We search 10 crystals that contain aluminium for one with an effective electron mass of 0.040 mₑ, within 0.010 mₑ, and calculate the effective electron mass with PBE+D3 in CP2K for one candidate at a time. The table shows the band gap of every candidate, taken from earlier calculations.

```
candidate           band gap (eV)
Al3Sb2As (I-4m2)             1.02
AlGaH6 (Imma)                1.15
Al4In8SbAsP10 (Cm)           0.56
AlGaInAs3 (Cm)               0.40
MgAl2N2 (R-3m)               0.64
Al3SbAs2 (I-4m2)             1.14
Lu2AlGaO6 (C2/m)             3.33
NaAlS2 (I4_1/amd)            2.11
Ga3AlN4 (Pm)                 2.24
AlIn3O6 (R3)                 1.51
```

For crystals that contain aluminium, earlier results show that the effective electron mass mostly rises with the band gap, with a larger band gap giving a larger effective electron mass. This steers the search.

We start with AlGaH6, which gives 0.380 mₑ. Too high. We therefore turn to AlGaInAs3, whose band gap is smaller at 0.40 eV, and obtain 0.033 mₑ. With this result the crystal matches 0.040 mₑ, and the search stops after two runs.